I ask which of 12 crystals that contain phosphorus has an effective electron mass of 0.402 mₑ, within 0.010 mₑ, and calculate the effective electron mass one candidate at a time with r2SCAN in the unnamed code.

The table gives the band gap of every candidate, as obtained in earlier calculations.

```
candidate        structure  band gap (eV)
AlPSe2S2                C2            2.1
Ga3In2As2P3            R3m            0.6
Al2AsP               F-43m            1.8
Al2InAsP2             P3m1            1.7
Zn2SiSnP4              I-4            1.5
GaIn4As2P3           I-4m2            0.7
AlGa2In3As3P3         P31m            0.7
BP             zinc blende            1.4
Ga2InP3              I-4m2            1.6
Al4SbAs2P            P-42m            1.0
Ga4In4As3P5           Amm2            1.0
NaSrIn3P4            P-43m            0.6
```

In earlier results for crystals that contain phosphorus, candidates with a larger band gap mostly showed a larger effective electron mass. I choose the next candidate accordingly. I begin with AlGa2In3As3P3 and find an effective electron mass of 0.101 mₑ. Since the value is too low, the next candidate should have a larger band gap. I take Zn2SiSnP4 (1.5 eV), which yields 0.405 mₑ. This crystal is the one sought, as its value is close enough to 0.402 mₑ to meet the tolerance.